The question here is which of 14 crystals that contain indium has a shear modulus of 96.12 GPa, within 4.00 GPa. We calculate the shear modulus for one candidate at a time with PBE in the unnamed plane-wave code.

The table below lists the formation energy for each candidate, as found in earlier calculations.

```
candidate             formation energy (eV/atom)
GaIn2Sb3 (Imm2)                           -0.128
GaInAs2 (P-4m2)                           -0.276
ScAlIn2N4 (Cm)                            -0.615
Y2Ga5In (I4/mmm)                          -0.494
AlGa2In3As3P3 (P31m)                      -0.278
InAuSn2 (P-3m1)                           -0.081
Sc4AlInN6 (Cmmm)                          -1.308
Sc3GaIn2N6 (C2/m)                         -0.753
Sc3Ga2InN6 (C2/m)                         -0.802
GaIn4Sb5 (I-4m2)                          -0.115
Al2Ga2InP5 (Imm2)                         -0.462
YScInN3 (Imm2)                            -1.039
CuInS2 (Pmn2_1)                           -0.440
In2PO5 (P-1)                              -1.830
```

For crystals that contain indium, earlier results suggest that the formation energy and the shear modulus tend to move in opposite directions: a higher formation energy mostly means a lower shear modulus. That guides which candidate to try. First up is InAuSn2, with a shear modulus of 11.47 GPa. The result is below the target, so we move to a lower formation energy and try YScInN3, at -1.039 eV/atom. It gives 95.03 GPa. So this crystal matches within the tolerance, and the search stops here.